This section finds the biaxial strain in the (10-10) plane that gives Si3Ge (P3m1) a volume per atom of 20.6 Å³. The tolerance is 0.1 Å³. Tersoff calculations in LAMMPS are used. The choice of setting is limited to -2, -1, 0, +1 and +2 %.

The search begins at -1 %, which gives 20.4 Å³. The last result is too low, and stretching a crystal usually gives it more volume. The next setting is +1 %. It yields 20.9 Å³. Drawing a straight line through the last two results gives about -0.2 %. At 0 %, the nearest setting, the result is 20.6 Å³. The target is met within the tolerance, and the search is complete.